The task is to find which of 8 crystals with the half-Heusler structure that contain gold has an effective electron mass of 0.69 mₑ, to within 0.01 mₑ. We work through the candidates one by one. The calculations use PBEsol in Quantum ESPRESSO 7.5.

We already have the minimum direct gap for each candidate from earlier calculations. Here they are.

| candidate | minimum direct gap (eV) |
|---|---|
| ZrAlAu | 0.5 |
| TiAlAu | 0.8 |
| HfAlAu | 0.7 |
| TiGaAu | 0.9 |
| HfGaAu | 0.9 |
| ZrGaAu | 0.6 |
| HfInAu | 0.8 |
| TiInAu | 0.8 |

Earlier results for crystals with the half-Heusler structure that contain gold show a trend. Those with a larger minimum direct gap mostly have a larger effective electron mass. I used this to choose the next candidate.

Our first candidate is HfInAu, with a calculated effective electron mass of 0.30 mₑ. This is too low. So we pick a crystal with a larger minimum direct gap: TiGaAu, with 0.9 eV. It gives 0.69 mₑ. This is within the tolerance. So this crystal is the one, found after two runs.